### Exercise: the share of Sc replaced by In that gives ScN (rock salt) a chosen longitudinal speed of sound

At what share of Sc replaced by In is the longitudinal speed of sound of ScN (rock salt) equal to 7.3 km/s, within 0.2 km/s? We answer with PBEsol runs in the unnamed plane-wave code. The search is restricted to 0, 25, 50, 75 and 100 %, since no other settings can be run.

We begin at 0 % and obtain 10.0 km/s. Since the first run sat at the end of the range and came out too high, the search can move in one direction only. Step: 25 %, giving 8.4 km/s. Drawing a straight line through the last two points puts the target near 42 %. We run the nearest setting, 50 %, and get 7.4 km/s. The result meets the target 7.3 km/s within the tolerance, so no further run is needed.

For reference, all runs of this exercise are tabulated below in the order performed.

```
share replaced (%)	longitudinal speed of sound (km/s)
0	10.0
25	8.4
50	7.4
```